To find the pressure at which Hf5SiN8 (R-3m) attains a volume per atom of 11.708 Å³, within 0.030 Å³, we performed a series of PBEsol calculations with VASP 6.6.1. Since runs are possible only at 0, 5, 10 and 15 GPa, the answer is restricted to these values.

An initial calculation at 0 GPa yields 12.203 Å³. It is known that pressure lowers the volume per atom. As the current result was too high, this pointed to 10 GPa as the next setting, and the run there gave 11.716 Å³. The result is thus within the tolerance, and the search concluded after two runs in total.